We look for a change in volume per atom of 1.59 %, within 0.20 %, among 14 lead-doped crystals, calculating one candidate at a time with MACE-MPA-0 in MACE. Each candidate's distance to the site's neighbours is known from earlier calculations and is shown below.

<table>
<tr><th>candidate</th><th>crystal structure</th><th>defect</th><th>mean distance to neighbours (Å)</th></tr>
<tr><td>Al10WMo</td><td>P312</td><td>Pb-doped, cell of 36 atoms</td><td>2.86</td></tr>
<tr><td>AlGa2N3</td><td>Cmc2_1</td><td>Pb-doped, cell of 24 atoms</td><td>2.18</td></tr>
<tr><td>Ca4GeN4</td><td>P2_1/c</td><td>Pb-doped, cell of 36 atoms</td><td>2.19</td></tr>
<tr><td>GaInP2</td><td>R3m</td><td>Pb-doped, cell of 32 atoms</td><td>2.67</td></tr>
<tr><td>Ga2In3As2P3</td><td>R3m</td><td>Pb-doped, cell of 30 atoms</td><td>2.71</td></tr>
<tr><td>InN</td><td>zinc blende</td><td>Pb-doped, cell of 32 atoms</td><td>2.30</td></tr>
<tr><td>GaInCu2O4</td><td>Pmma</td><td>Pb-doped, cell of 32 atoms</td><td>2.34</td></tr>
<tr><td>Sc3TiN4</td><td>Pm-3m</td><td>Pb-doped, cell of 32 atoms</td><td>2.45</td></tr>
<tr><td>AlBN2</td><td>P3m1</td><td>Pb-doped, cell of 36 atoms</td><td>2.09</td></tr>
<tr><td>BaIn2O4</td><td>P2_1/m</td><td>Pb-doped, cell of 28 atoms</td><td>2.36</td></tr>
<tr><td>Hf2CuSb3</td><td>P-4m2</td><td>Pb-doped, cell of 24 atoms</td><td>2.99</td></tr>
<tr><td>AlGa3P4</td><td>Amm2</td><td>Pb-doped, cell of 32 atoms</td><td>2.65</td></tr>
<tr><td>Co</td><td>fcc</td><td>Pb-doped, cell of 27 atoms</td><td>2.63</td></tr>
<tr><td>Mg2InAgTe4</td><td>I-42m</td><td>Pb-doped, cell of 40 atoms</td><td>3.10</td></tr>
</table>

Earlier results show a rule for lead-doped crystals: if the distance to the site's neighbours is larger, the change in volume per atom is mostly smaller. The choice follows this rule.

The calculation for Pb-doped Sc3TiN4, the first candidate, gives 3.73 %.

To come down, we choose Pb-doped Al10WMo, whose distance to the site's neighbours is larger, at 2.86 Å. Its result is 1.74 %.

This crystal meets the target within the tolerance, and the search ends after two runs.